Matching a target minimum direct gap within a set of crystals of three elements

We have 11 crystals of three elements. We want one whose minimum direct gap is 1.49 eV, give or take 0.05 eV. The minimum direct gap comes from MS2 calculations in VASP, one crystal after another. The structures used here come from an earlier relaxation with rev-vdW-DF2. Known in advance: the mean atomic mass of each candidate. Here it is:

```
candidate,structure,mean atomic mass (u)
GeBi4Te7,P-3m1,150.15
MgSnO2,P4mm,43.75
PtSnSe4,P2/c,104.95
Sb2TeSe2,R3m,105.81
GeBi2Te4,R3m,143.00
WMoS4,P-6m2,68.01
In2AsBr,P-6m2,96.12
InPO3,R3m,38.76
MgPbO2,P4mm,65.88
W4Te3Se5,Pm,126.08
Sc2TeSe2,R3m,75.09
```

In crystals of three elements, mean atomic mass and minimum direct gap mostly move in opposite directions: a higher mean atomic mass goes with a smaller minimum direct gap. Earlier results show this, and we use it here.

For Sc2TeSe2, the first candidate, the minimum direct gap is 1.31 eV. Below the target. Next candidate: MgPbO2, with a lower mean atomic mass of 65.88 u. Result: 2.10 eV. A straight line through the last two results reaches the target at a mean atomic mass near 72.99 u. The closest candidate still left is WMoS4 (68.01 u), which gives 1.51 eV. That matches the target. The search stops here.